Searching among crystals that contain tungsten for a wanted formation energy

Our goal is a formation energy of -0.53 eV/atom, within 0.03 eV/atom, and the candidates are 16 crystals that contain tungsten. Each is calculated separately with r2SCAN+D3(BJ) using the unnamed plane-wave code. Earlier calculations give the mean nearest-neighbour distance of each candidate, and these values are listed in the table below.

| candidate | mean nearest-neighbour distance (Å) |
|---|---|
| WMo3SeS7 (Cm) | 2.41 |
| WMo3S8 (Pmm2) | 2.40 |
| W4Te3Se5 (Pm) | 2.58 |
| WMoSe2S2 (P-6m2) | 2.47 |
| Nb2WMoS8 (Pmm2) | 2.42 |
| V2W2Te3S5 (Cm) | 2.44 |
| WMoSeS3 (Pm) | 2.42 |
| TaWSe4 (P-6m2) | 2.56 |
| WSnS4 (P-6m2) | 2.49 |
| VWMo2S8 (Imm2) | 2.38 |
| WSe2 (Pmn2_1) | 2.54 |
| WSe2 (P6_3mc) | 2.53 |
| ZrWTe2S2 (P-6m2) | 2.65 |
| WTeS (R3m) | 2.52 |
| Hf3WO8 (P-4m2) | 2.06 |
| Nb2WMoSe4S4 (Pm) | 2.46 |

The choice of candidates is guided by what earlier results show for crystals that contain tungsten, namely that those with a larger mean nearest-neighbour distance mostly have a higher formation energy. For the first candidate, Nb2WMoS8, the formation energy is found to be -1.15 eV/atom. Being below the target, the result points toward a larger mean nearest-neighbour distance, so we calculate WSe2 (Pmn2_1) (2.54 Å) and find -0.52 eV/atom. With that, the search is over, since this crystal matches the target within the tolerance after two runs.